In this example we wanted to know at which pressure the shortest interatomic distance of SnO (P4/nmm) reached 2.209 Å, within 0.002 Å. We answered this with PBE+D3(BJ) calculations in the unnamed code. We restricted ourselves to 0, 0.3, 0.7, 1.5, 3, 5, 7.5 and 10 GPa, because no calculations could be carried out at any other setting.

We began with a run at 0 GPa, which gave 2.241 Å. At this point the value was too high. We knew that pressure usually brings the atoms closer together, so we chose 3 GPa as the next setting, on the side that this pointed to. It gave 2.224 Å. Using a linear estimate from the last two runs, we expected the target at about 5.65 GPa. The run at 5 GPa, the nearest available setting, gave 2.214 Å.

The last step went the right way but not far enough. We moved further, to 10 GPa, and got 2.193 Å. The target lay between the results at 5 GPa and 10 GPa, so we tried 7.5 GPa, which lies between them. It gave 2.203 Å. Neither 5 GPa nor 7.5 GPa gave a result within the tolerance, although the target of 2.209 Å fell between them, and no setting lay between these two. The best we could do was 5 GPa, at 2.214 Å. Drawing a straight line between the two results, we estimated that the target would be reached at about 6.14 GPa.